**Selecting from crystals of space group R3m by minimum direct gap**

We have 8 crystals of space group R3m and want one with a minimum direct gap of 2.263 eV, give or take 0.080 eV. The minimum direct gap is calculated with PBE, using Quantum ESPRESSO, for one crystal at a time.

The table below lists the formation energy of each candidate, taken from earlier calculations.

\begin{tabular}{lr}
\hline
candidate & formation energy (eV/atom) \\
\hline
Zr3Hf2Pb5O15 & -2.5154 \\
Pb5Te3Se2 & -0.3178 \\
ScZnInO4 & -2.1725 \\
Y2Sc4InN7 & -1.5024 \\
CdPbTe2 & -0.3308 \\
Sc3AlInN5 & -1.2557 \\
Al4GaN5 & -1.1789 \\
Al3InAs3P & -0.4255 \\
\hline
\end{tabular}

Earlier results for crystals of space group R3m suggest a trend: a higher formation energy usually comes with a smaller minimum direct gap. The choice of candidates follows this trend.

1. We begin with Zr3Hf2Pb5O15, which gives 3.087 eV.
2. Too high. We therefore choose Y2Sc4InN7, with a higher formation energy of -1.5024 eV/atom, and obtain 0.980 eV.
3. A linear estimate from the last two results points to a formation energy near -2.1192 eV/atom. The closest remaining candidate is ScZnInO4 (-2.1725 eV/atom), which gives 1.774 eV.

After three runs, the search ends without a match. The results so far, together with the rule that guided the search, place the wanted crystal at a formation energy between -2.5154 eV/atom and -2.1725 eV/atom, but none of the untried candidates falls in that range. The closest result was that of ScZnInO4, at 1.774 eV.